Finding the share of F replaced by Cl that gives CaF2 (Pnma) the wanted volume per atom

The goal is a volume per atom of 12.32 Å³ for CaF2 (Pnma), with a tolerance of 0.50 Å³, and the setting we vary is the share of F replaced by Cl. Each run is a PET-MAD-S 1.6 calculation in UPET 0.3.1. The set of possible runs is limited to 0, 12.5, 62.5, 75 and 100 %.

At 100 %, the first calculation comes out at 23.12 Å³.

So the opening run was at the edge of the range, and it gave too high a value. There is no room to go further out, which means every remaining candidate is on one side. We take 62.5 % next and get 19.59 Å³.

That step went the right way, but not far enough, so we go further, to 12.5 %. It gives 15.30 Å³.

We moved in the right direction but fell short, so the next run is further on, at 0 %, giving 12.30 Å³.

So the result falls within the tolerance, and the search is finished after four runs.